# Finding a target formation energy among crystals that contain magnesium

Sought is a crystal among 14 crystals that contain magnesium whose formation energy is -0.653 eV/atom (within 0.090 eV/atom). Candidates are calculated one after the other with PBEsol, using VASP 6.6.1.

For reference, volume per atom is listed below for all candidates, taken from calculations made earlier.

| candidate | volume per atom (Å³) |
|---|---|
| MgSnAsP (R3m) | 26.21 |
| Mg3Cd2Hg5TeSeS8 (Pm) | 25.68 |
| MgHg2AsP (P3m1) | 21.41 |
| Mg4GeSnO8 (P2/m) | 10.45 |
| Mg2TiMnPt2O8 (C2/m) | 12.03 |
| MgCu4SeS4 (R3m) | 18.48 |
| LiMgF3 (cubic perovskite) | 11.52 |
| MgFe2O4 (spinel) | 10.54 |
| Mg6TeSeS4 (P3) | 24.64 |
| Ba3MgSi8 (Cmmm) | 23.40 |
| MgCr2Se4 (spinel) | 21.33 |
| Mg2Cd3Te5 (R3m) | 33.89 |
| Mg3ZnSe4 (Cmmm) | 19.78 |
| Mg3Ni (Cu3Au type) | 17.25 |

Earlier results for crystals that contain magnesium show that those with a larger volume per atom mostly have a higher formation energy. This was used to guide the choice of candidates.

1. MgSnAsP is calculated first, and its formation energy comes out as -0.174 eV/atom.
2. The result is above the target. Ba3MgSi8, whose volume per atom is smaller (23.40 Å³), is calculated next, and -0.202 eV/atom is obtained.
3. Since the value is too high, a smaller volume per atom is looked for. Mg3ZnSe4 (19.78 Å³) is chosen and gives -1.035 eV/atom.
4. Fitting a straight line to the last two results gives a volume per atom of about 21.44 Å³. So MgHg2AsP is next, at 21.41 Å³. Its result is -0.017 eV/atom.
5. The linear estimate from the last two results is a volume per atom of about 20.39 Å³. The remaining candidate nearest to that is MgCr2Se4, at 21.33 Å³, and it gave -0.677 eV/atom.

With this, the sought crystal is found, and no further candidates were calculated.